For Ge3SnO8 (P2), I searched for the strain along [001] under uniaxial stress that gives a transverse strain of 0.30 % within 0.06 %, using calculations with PET-OMat-S in UPET 0.3.1. The settings available to me were -2, -1, +1 and +2 %, and no others.

At +1 %, where I began, the value came out as -0.29 %. Because a crystal that is stretched in one direction usually shrinks across it, and my value was too low, I tried -2 % next and obtained 0.64 %. A straight line through the last two runs reaches the target at about -0.9 %. The nearest setting I could use was -1 %, and it gave 0.31 %. The result is within the tolerance, which ended the search after three runs.